Locating a desired ionisation energy among films with (100) faces

Among 13 films with (100) faces, we searched for one with an ionisation energy of 7.04 eV, within 0.10 eV, calculating the ionisation energy with PBE in GPAW 26.7.0 for one candidate at a time.

Earlier calculations had provided the band gap for every candidate, as summarised in the following table.

\begin{tabular}{lrrr}
\hline
candidate & crystal structure & film & band gap (eV) \\
\hline
Si2C(100) & Imm2 & 9.7 Å & 0.5 \\
SiSn(100) & Pmma & 8.4 Å, H-capped & 1.1 \\
NaCuO2(100) & C2/m & 8.6 Å & 0.4 \\
AgInTe2(100) & P-42\_1m & 14.7 Å & 0.8 \\
SiGe5(100) & Imm2 & 6.1 Å, H-capped & 1.3 \\
HfGeO4(100) & Cmmm & 13.1 Å & 1.0 \\
CaPbB4C4(100) & I422 & 8.1 Å & 0.5 \\
TiBrCl(100) & P4/nmm & 9.2 Å & 0.3 \\
TiSnO4(100) & I-4m2 & 7.8 Å & 2.6 \\
Si2Ge3Sn(100) & I-4m2 & 6.1 Å, H-capped & 1.0 \\
HfTiO4(100) & I-4m2 & 5.9 Å & 2.6 \\
Sc5AlN6(100) & C2/m & 9.4 Å & 0.7 \\
Na6PbO5(100) & I4mm & 11.7 Å & 0.2 \\
\hline
\end{tabular}

The selection relied on a trend observed earlier for films with (100) faces: where the band gap was larger, the ionisation energy was mostly higher as well.

1. The first candidate was AgInTe2(100), with a calculated ionisation energy of 5.06 eV.
2. To raise the result, we selected SiGe5(100), whose band gap of 1.3 eV was larger, and obtained 4.68 eV.
3. Contrary to the guiding tendency, the result for SiGe5(100) moved away from the target. Factors other than the band gap evidently played a role, and the search continued. Since the value fell short of the target, the next candidate was chosen with a larger band gap. The calculation for TiSnO4(100) (2.6 eV) yielded 7.10 eV.

The result met the target of 7.04 eV within the tolerance, and this crystal was taken as the one sought.